### Which strain along [0001] under uniaxial stress brings the Fermi velocity of HfTiCN (R3m) to a set value?

At which strain along [0001] under uniaxial stress does the Fermi velocity of HfTiCN (R3m) reach 6.309 ×10⁵ m/s, within 0.004 ×10⁵ m/s? You answer this with PBE calculations in VASP 6.6.1. For this task, you pick your runs from 0, +1.2, +2.4 and +3.6 % and from nothing else.

You start at 0 % and obtain 6.383 ×10⁵ m/s. The first value is too high, and the setting behind it already lies at the edge of the range. The remaining candidates all lie on one side, and +2.4 % comes next. It yields 6.309 ×10⁵ m/s. With this result the search is complete.